## Finding the biaxial strain in the (0001) plane at which ZnSnO3 (R3m) reaches a given maximum zone-centre phonon frequency without LO shift

In this exercise, the biaxial strain in the (0001) plane is varied until the maximum zone-centre phonon frequency without LO shift of ZnSnO3 (R3m) equals 575 cm⁻¹ within 1 cm⁻¹. The values are calculated with LDA using SIESTA. Calculations are available only at the following settings: -1.2, 0, +1.2 and +2.4 %.

Starting at 0 %, we obtain 588 cm⁻¹. The value exceeds the target, but one run does not tell us which way to proceed. We therefore try −1.2 %, which gives 592 cm⁻¹. The last step went in the wrong direction, so the next run is made on the other side, at +1.2 %. It gives 583 cm⁻¹. A linear estimate from the last two results places the target near +3.3 %. We therefore run at +2.4 %, the nearest setting available, and obtain 574 cm⁻¹. This value is close enough to 575 cm⁻¹, and the search is complete after four runs.